A target net spin moment per atom in crystals of space group P4/mmm

Here's the question. We have 15 crystals of space group P4/mmm. Which one has a net spin moment per atom of 1.139 μB, within 0.070 μB? We calculate the net spin moment per atom with PBEsol in GPAW 26.7.0, one candidate at a time. Earlier calculations gave the density of states near the Fermi level for every candidate. The table lists them.

<table>
<tr><th>candidate</th><th>DOS within 0.2 eV of the Fermi level (states/eV per atom)</th></tr>
<tr><td>MnFe5Co2Pt2</td><td>0.914</td></tr>
<tr><td>Co2SiGe</td><td>0.844</td></tr>
<tr><td>Fe4Co3Pt</td><td>0.709</td></tr>
<tr><td>LuTiAl2O6</td><td>0.291</td></tr>
<tr><td>La2HfCoO6</td><td>0.182</td></tr>
<tr><td>Nb2FeRu</td><td>0.842</td></tr>
<tr><td>La2AlCoO6</td><td>0.336</td></tr>
<tr><td>Fe5CoCuPt</td><td>0.891</td></tr>
<tr><td>TiCrN2</td><td>0.395</td></tr>
<tr><td>TaCrN2</td><td>0.428</td></tr>
<tr><td>Co5Ni2Pt3</td><td>1.296</td></tr>
<tr><td>Co2AuSn</td><td>0.794</td></tr>
<tr><td>NbCrN2</td><td>0.446</td></tr>
<tr><td>TaVP2</td><td>0.946</td></tr>
<tr><td>Al2CoPt</td><td>0.356</td></tr>
</table>

In crystals of space group P4/mmm, earlier results link the two. A higher density of states near the Fermi level mostly means a larger net spin moment per atom. We let that steer the choice.

1. The first run is TaVP2, and it gives 0.226 μB.
2. Below target. Next is Co5Ni2Pt3, whose density of states near the Fermi level is higher, at 1.296 states/eV per atom. We get 1.119 μB.

Good. This is the crystal we wanted.